### Setting the effective electron mass of La2MgSiO6 (R-3) by biaxial strain in the (0001) plane

Target: an effective electron mass of 0.570 mₑ for La2MgSiO6 (R-3), within 0.010 mₑ. Setting: biaxial strain in the (0001) plane. Method: r2SCAN in VASP 6.6.1. The available settings are limited to -3.6, -2.4, -1.2 and 0 %.

First up is 0 %, giving 0.862 mₑ.

Run one used an extreme setting, and its value was too high. That leaves settings on one side only, and −1.2 % comes next, giving 0.740 mₑ.

By a linear estimate from the last two points, the target sits at about −2.9 %. The run at −2.4 %, the closest available, gives 0.644 mₑ.

Using a straight line through the two latest runs, the estimate is about −3.3 %. The nearest setting available is −3.6 %. Result: 0.570 mₑ.

That is within tolerance of the target, so the search stops here after four runs.